For HfWN2 (P-6m2), the transverse strain depends on the strain along [1-100] under uniaxial stress. The aim is a transverse strain of 0.45 %, within 0.10 %. We calculate it with PBEsol in VASP 6.6.1. Runs are possible at -3, -1.5, +1.5 and +3 %, and at no other setting.

The search starts at -3 %, which gives 1.01 %. So far the result is too high. It is known that a crystal that is stretched in one direction usually shrinks across it. The search therefore moves to -1.5 %. The value there is 0.48 %. The target of 0.45 % is thus met. The search required two runs.